Matching a specified electron affinity among films with (100) faces

The question is which of 9 films with (100) faces has an electron affinity equal to 3.3 eV to within 0.1 eV. Candidates are calculated one after another with r2SCAN, using VASP. The band gap of each candidate, known from earlier calculations, is listed below.

```
candidate        crystal structure             film  band gap (eV)
Al3As2P(100)                 I-4m2            6.0 Å          0.629
Ag2HgGeSe4(100)              I-42m            8.8 Å          0.655
AlGa2Sb3(100)                I-4m2            4.4 Å          1.256
TlS(100)                    I4/mcm            3.8 Å          1.386
K2S3(100)                   Cmc2_1            3.6 Å          2.283
Si3Sn(100)                  Pmn2_1  6.0 Å, H-capped          1.642
NaBF4(100)                    Cmcm            3.4 Å          8.731
Mg4ZnO5(100)                  C2/m            8.6 Å          0.465
InCl(100)                     Cmcm            8.6 Å          2.008
```

The choice is guided by earlier results for films with (100) faces: in these, the electron affinity is mostly smaller where the band gap is larger.

Run 1, NaBF4(100): 1.0 eV. The value is too low. InCl(100), with its smaller band gap of 2.008 eV, is calculated next and yields 3.3 eV. This crystal meets the criterion, which concludes the search.